At which biaxial strain in the (001) plane does the density of Al2O3 (C2/m) reach 3.345 g/cm³, within 0.010 g/cm³? PBE calculations in VASP 6.6.1 answer this. No setting other than 0, +1.5, +3 and +4.5 % can be run.

The first run, at 0 %, gives 3.509 g/cm³.

The value so far is too high. Since stretching a crystal usually lowers its density, the next run uses +3 %, which gives 3.351 g/cm³.

The value falls within the tolerance, and no further runs are needed.